We are given 9 crystals that contain tungsten. We look for one whose maximum zone-centre phonon frequency without LO shift equals 509.4 cm⁻¹ to within 9.0 cm⁻¹. Each candidate is calculated separately with LDA in SIESTA.

Earlier calculations give the mean nearest-neighbour distance of each candidate. The table below lists these values.

```
candidate        mean nearest-neighbour distance (Å)
WMo3Te8 (Pmm2)                                  2.72
WS2 (P6_3/mmc)                                  2.39
WPCl (P-6m2)                                    2.48
NbWSe4 (P-6m2)                                  2.56
WMoTeSe3 (P3m1)                                 2.57
ReW2O9 (Cmmm)                                   1.87
WMoTe4 (Pmma)                                   2.72
TiWSi2 (P-6m2)                                  2.56
WMoSe4 (P-6m2)                                  2.53
```

Earlier results give us a guide for crystals that contain tungsten. In them, the mean nearest-neighbour distance and the maximum zone-centre phonon frequency without LO shift mostly move in opposite directions. So a larger mean nearest-neighbour distance points to a lower maximum zone-centre phonon frequency without LO shift.

We start with WPCl. The calculation gives 351.0 cm⁻¹. The last result lies below the target. We pick WS2 (P6_3/mmc), since its mean nearest-neighbour distance of 2.39 Å is smaller. Its result is 443.2 cm⁻¹. That value is too low. A smaller mean nearest-neighbour distance should help, so we try ReW2O9 (1.87 Å). The result is 1007.5 cm⁻¹. Step one is to fix the range. By the search rule and the results so far, the mean nearest-neighbour distance of the wanted crystal lies between 1.87 Å and 2.39 Å. Step two is to compare the untried candidates with this range. No candidate falls within it. The closest result stays with WS2 (P6_3/mmc), at 443.2 cm⁻¹.